The question is which of 13 crystals of space group P2/m has a Young's modulus within 10 GPa of 117 GPa. PET-OMat-S calculations in UPET are done for one candidate at a time.

The table below lists the formation energy of each candidate, taken from earlier calculations.

```
candidate     formation energy (eV/atom)
SrEuMg4Sb4                        −0.743
Al3In3Ni2                          0.032
VPdTe2S2                          −0.356
Ge4Te2SeS                         −0.116
In6CoCu2Pd3                       −0.245
ZrNb2MoN4                         −0.914
Ba2Mg3Hf2Co2                       0.144
CaScBiTe2Se2                      −1.103
Cr3FeAs4                          −0.135
HfTiCr2N4                         −1.122
HfTi2TaN4                         −1.578
Fe2Co2NiPd3                        0.004
HfNb5                              0.034
```

The choice was guided by earlier results for crystals of space group P2/m, in which a higher formation energy mostly comes with a lower Young's modulus.

1. Ba2Mg3Hf2Co2 is calculated first. Its Young's modulus is 51 GPa.
2. The value is under the target. Next is Cr3FeAs4, whose formation energy is lower, at −0.135 eV/atom. The result is 111 GPa.

This crystal is therefore the one that was looked for.